Among 12 crystals of space group P3m1, we look for one with an effective hole mass of 0.222 mₑ ± 0.010 mₑ. Candidates are calculated one by one with PBEsol+D3(BJ) in SIESTA.

Known minimum direct gaps of the candidates, from earlier calculations:

| candidate | minimum direct gap (eV) |
|---|---|
| AlBSbP | 1.264 |
| Mg3Zn3Te5S | 1.428 |
| Zn3TeS2 | 0.369 |
| CdPbTe2 | 1.446 |
| Zn2CdHgS4 | 0.800 |
| Mg2ZnCdO4 | 0.903 |
| AlIn5P6 | 1.076 |
| Mg2ZnCdSe4 | 1.468 |
| Zn3Cd3Te5S | 0.581 |
| ZnCdAsI | 0.407 |
| MgZnSe2 | 1.823 |
| In4Se3S | 0.450 |

The choice uses a trend from earlier results for crystals of space group P3m1: where the minimum direct gap is larger, the effective hole mass is mostly larger.

1. Starting with In4Se3S, the calculation gives 0.134 mₑ.
2. Since the value is too low, the next candidate has a larger minimum direct gap: Zn3Cd3Te5S, with 0.581 eV. Result: 0.232 mₑ.

The search is over: this is the crystal sought. Total: two runs.